### Search for the thickness of a film with (100) faces that gives Ga5Sb2As3 (C2) the wanted mean nearest-neighbour distance

At which thickness of a film with (100) faces does the mean nearest-neighbour distance of Ga5Sb2As3 (C2) reach 2.552 Å, within 0.002 Å? This was determined with PBE calculations in VASP. Runs are restricted to 4.7, 9.4, 14.1 and 18.8 Å.

At 9.4 Å, the initial value is 2.559 Å. This is above the target, and since a single run does not show which direction to take, a second run follows at 18.8 Å, giving 2.546 Å.

Since the results at 9.4 Å and 18.8 Å bracket the target, 14.1 Å is tried next. It gives 2.552 Å. This lies within the tolerance, so the search ends here.